This search looks for the pressure at which the volume per atom of TaNbSe5 (Amm2) hits 27.4 Å³ to within 0.1 Å³, using PBEsol as implemented in VASP 6.6.1. Calculations can be done at 0, 0.5, 1 and 1.5 GPa, and at no other setting.

We start at 0 GPa and get 27.6 Å³. Our last value was too high, and since pressure lowers the volume per atom, we know where to look next. The run at 1 GPa gives 27.1 Å³.

Fitting a straight line to the last two runs gives an estimate of about 0.40 GPa. We take 0.5 GPa, as close as we can get, and obtain 27.4 Å³. That is close enough to 27.4 Å³ to count, so the search ends after three runs.